We search for the biaxial strain in the (0001) plane at which the strain normal to the plane of Hf2Ti3C5 (R-3m) reaches 0.55 % within 0.06 %, using PBE calculations in VASP. The available settings are limited to -1, -0.5, +0.5 and +1 %.

Our starting point is +0.5 %, with a result of −0.28 %. We know that a crystal that is stretched in a plane usually gets thinner across it. As the present value is too low, the search continues with −0.5 % and obtains 0.28 %. A straight line through the last two runs reaches the target at about −0.98 %. The nearest available setting is −1 %, which gives 0.56 %. This lies within the tolerance of the target, and the search ends here.

The next table records the complete sequence of runs described in this section, in the order in which we made them.

<table>
<tr><th>strain (%)</th><th>normal strain (%)</th></tr>
<tr><td>0.5</td><td>−0.28</td></tr>
<tr><td>−0.5</td><td>0.28</td></tr>
<tr><td>−1</td><td>0.56</td></tr>
</table>